**Finding the biaxial strain in the (001) plane that gives KNaBr2F8 (I422) a target mean nearest-neighbour distance**

For KNaBr2F8 (I422), the biaxial strain in the (001) plane is varied until the mean nearest-neighbour distance reaches 2.078 Å within 0.001 Å. Each run is a PBE calculation in GPAW 26.7.0. The data set covers -3, -1.5, 0, +1.5 and +3 % and no intermediate settings.

A first calculation at 0 % yields 2.070 Å.

The value so far is too low. Since stretching a crystal usually moves its atoms apart, the next run uses +1.5 %, which gives 2.074 Å.

A straight line through the last two runs reaches the target at about +3.0 %. The nearest available setting is +3 %, which gives 2.079 Å.

That result is close enough to 2.078 Å, and the search stops after three runs.